**Using the strain along [001] under uniaxial stress to reach a target transverse strain for HfVMn (Imma)**

Suppose we need the transverse strain of HfVMn (Imma) to be -0.335 %, to within 0.070 %. At which strain along [001] under uniaxial stress does that happen? Calculations with WC in SIESTA can tell us. In this tutorial, the only settings we can run are -2, -1, +1 and +2 %.

To begin, a run at -1 % yields 0.362 %. So far the value is too high. Since a crystal that is stretched in one direction usually shrinks across it, the next setting should lie on the side this points to, so we try +1 %. It gives -0.375 %. Since this lies within the tolerance, no further runs are needed. If we interpolate between the runs, the setting for exactly -0.335 % comes out at about +0.89 %.